### Which of the crystals of space group I4/mmm has the required density

Target: a density of 8.936 g/cm³, within 0.300 g/cm³, among 11 crystals of space group I4/mmm. Candidates were calculated one by one with PBEsol in VASP. Known values of the mean atomic mass for the candidates are as follows.

| candidate | mean atomic mass (u) |
|---|---|
| Mg4CuS5 | 32 |
| Sr3Ga2O6 | 45 |
| MgCu2S2 | 43 |
| CdAg2 | 109 |
| Ag3Pd | 108 |
| TiCo3 | 56 |
| BaGe2P2 | 69 |
| Mn2NiPd | 69 |
| Hf2TiN2O | 75 |
| Hf2TiVN4 | 64 |
| LuRu2Si2 | 87 |

The choice is guided by earlier results for crystals of space group I4/mmm: in these, a higher mean atomic mass usually comes with a higher density.

First up is Ag3Pd: its density comes out at 11.139 g/cm³. The result is above the target, so we moved to LuRu2Si2, whose mean atomic mass is lower at 87 u. It gives 9.046 g/cm³. So this is the one, and the search is complete after two runs.